## Which strain along [110] under uniaxial stress gives TaO2F (P4/mmm) the uniaxial stress we want?

We want to know at which strain along [110] under uniaxial stress the uniaxial stress of TaO2F (P4/mmm) comes to 1.53 GPa, allowing 0.30 GPa either way. PBEsol calculations in VASP will tell us. The available runs cover -1.5, -0.75, +0.75 and +1.5 %, and no other settings.

Our first run is at +1.5 %. The result is 3.16 GPa. The current value is too high. We know that more stretching needs more tensile stress. That points to +0.75 % as the next setting, and it gives 1.57 GPa. This is within the tolerance, so the search ends here.